Which of 13 films with (100) faces has an ionisation energy of 6.052 eV, within 0.050 eV? The ionisation energy is calculated with LDA in PySCF for one candidate at a time. All crystal structures come from a prior relaxation with PBEsol. Earlier calculations give the following values of band gap for the candidates.

| candidate | crystal structure | film | band gap (eV) |
|---|---|---|---|
| PbTe(100) | NiAs type | 8.9 Å | 0.5 |
| Al5As4P(100) | Imm2 | 4.0 Å | 2.0 |
| Ge2SnPb(100) | Pmn2_1 | 4.4 Å | 0.3 |
| In4AsPN2(100) | – | 8 Å, As at the surface | 0.9 |
| In4SbPN2(100) | – | 8 Å, Sb at the surface | 1.0 |
| CdHgS2(100) | Pmn2_1 | 4.2 Å | 1.9 |
| GePbSeS(100) | Pmn2_1 | 6.1 Å | 0.4 |
| Al2InAsP2(100) | Imm2 | 8.0 Å | 1.3 |
| Si4C(100) | I-4m2 | 3.5 Å | 0.2 |
| Pb2SeS(100) | Pmn2_1 | 4.3 Å | 1.4 |
| In2SeS(100) | Pmn2_1 | 6.1 Å | 0.6 |
| In2PN(100) | – | 8 Å, P at the surface | 0.8 |
| Al2InAs2P(100) | I-4m2 | 8.1 Å | 1.0 |

Among films with (100) faces, a larger band gap mostly goes with a higher ionisation energy, according to earlier results. The search uses this.

First candidate: Pb2SeS(100). Its ionisation energy is 5.035 eV.

The value is too low. Al5As4P(100), with a larger band gap of 2.0 eV, comes next and gives 6.024 eV.

Al5As4P(100) meets the target of 6.052 eV with 6.024 eV, after two runs.